Target formation energy among crystals that contain cadmium

We search 10 crystals that contain cadmium for a formation energy of −0.46 eV/atom within 0.04 eV/atom. The formation energy of each candidate is calculated separately with PBEsol in GPAW. The mean atomic mass of each candidate is already known and is listed below.

```
candidate    structure  mean atomic mass (u)
Al3CdPd2          Fmm2                  67.7
MnCdAg2Cl6          R3                  59.6
ZnCd3S4           Cmmm                  66.4
Cd2Pb2Te3Se       P3m1                 137.6
Zn2CdHgTe4        P3m1                 119.3
CdCoNiGe          P4mm                  75.7
V2Cd2O7          Fd-3m                  39.9
Cd2Bi2O7         Fd-3m                  68.6
AlCd              R-3m                  69.7
CdSnP2            P3m1                  73.3
```

We rely on a trend found in earlier results for crystals that contain cadmium. A higher mean atomic mass there mostly comes with a higher formation energy. This trend informs which candidate to try. Candidate 1 is Zn2CdHgTe4. Its formation energy is −0.31 eV/atom. This result is too high, so the next candidate should have a lower mean atomic mass. It is CdCoNiGe, with a mean atomic mass of 75.7 u, and gives −0.11 eV/atom. CdCoNiGe does not follow the rule of thumb, as its result moved away from the target. Other factors besides the mean atomic mass play a role. Since the value is too high, MnCdAg2Cl6 is taken next for its lower mean atomic mass of 59.6 u. The result is −0.81 eV/atom. From a straight line through the last two results, the target lies at a mean atomic mass of about 67.7 u. The next candidate is Al3CdPd2, with 67.7 u. Its result is −0.46 eV/atom. This value is within the tolerance. The search ends with this crystal, after four runs.